The transverse strain of Cu3SeS2 (P-6m2) is to be brought to −0.18 %, within 0.04 %, by choosing the strain along [0001] under uniaxial stress. Calculations use PBEsol in VASP 6.6.1. Only the settings -2.4, -1.2, +1.2 and +2.4 % are available for calculation.

Run 1 is at −2.4 % and gives 0.42 %.

The search has so far given a value that is too high. We used the fact that a crystal that is stretched in one direction usually shrinks across it to choose the next setting. That setting is +1.2 %. The result is −0.20 %. This result matches the target of −0.18 % within the tolerance. The search ends here, after two runs.